This experiment determines, with rigid-ion Morse in LAMMPS, the pressure at which SrCaZr2O6 (Imm2) has a volume per atom within 0.1 Å³ of 12.4 Å³. Only the settings 0, 5, 10, 15 and 20 GPa are available for the calculations.

An initial run at 0 GPa returns 13.6 Å³. At this stage the result is too high, and pressure lowers the volume per atom. Setting 10 GPa is therefore run next. It gives 13.0 Å³. The last two runs, joined by a straight line, place the target at about 20.0 GPa. At 20 GPa, the nearest setting available, the result is 12.4 Å³. With this result inside the tolerance, the search is concluded.